The question here is which biaxial strain in the (11-20) plane brings the density of CdSnO3 (R32) to 6.779 g/cm³, within 0.010 g/cm³. I ran PBE+D3 in SIESTA 5.4.2 to find it. The available runs cover 0, +1, +2 and +3 % and nothing in between.

The run at +3 % comes out at 6.686 g/cm³.

At this point the value was too low, and it is known that stretching a crystal usually lowers its density. Following that, I tried +1 %, which gave 6.809 g/cm³.

The runs at +1 % and +3 % bracket the target. Next is +2 %, between the two: 6.746 g/cm³.

I found no setting that works. +1 % and +2 % are neighbouring settings, and the target of 6.779 g/cm³ lies between their results, but neither result is within the tolerance. The closer one is +1 %, at 6.809 g/cm³. A straight line between the two results reaches the target at about +1.5 %.